The task: find the biaxial strain in the (0001) plane at which MoTeS (R3m) has a band gap of 0.34 eV, give or take 0.01 eV. Calculations with PBE+D3(BJ), run in VASP, will answer it. You cannot pick any value you like here. Runs are possible at -1.2, 0, +1.2 and +2.4 %, and at no other settings.

To begin, a run at 0 % yields 0.36 eV.

This value is above the target, and one point alone does not show the direction to move. A second run at +1.2 % gives 0.33 eV.

We are now within the tolerance, which ends the search after two runs.